At which biaxial strain in the (001) plane does TiC (rock salt) attain a volume per atom of 10.56 Å³, within a tolerance of 0.03 Å³? Calculations with MACE-MPA-0 in MACE 0.3.16 are used to answer this. Runs can be carried out at -1.2, 0, +1.2 and +2.4 % only.

A first calculation is carried out at 0 %. It gives 10.17 Å³. With the value too low, the relation that stretching a crystal usually gives it more volume determines the side on which to continue. The run at +2.4 % returns 10.57 Å³. The result matches the target within the tolerance, and the workflow stops after two runs.